Calculations with MACE-MPA-0, performed in MACE 0.3.16, are used to determine the biaxial strain in the (001) plane at which the volume per atom of YTiGe (P4/nmm) equals 20.267 Å³ to within 0.070 Å³. Calculations are available only at the following settings: -2.4, -1.2, 0, +1.2 and +2.4 %.

At +2.4 %, the initial calculation yields 21.596 Å³.
The result up to this point is too high. Given that stretching a crystal usually gives it more volume, the setting +1.2 % is examined next. It gives 21.245 Å³.
A linear estimate from the last two runs places the target near -2.1 %. The closest setting available is -2.4 %, which yields 20.248 Å³.
With this result inside the tolerance, the search is complete after three runs.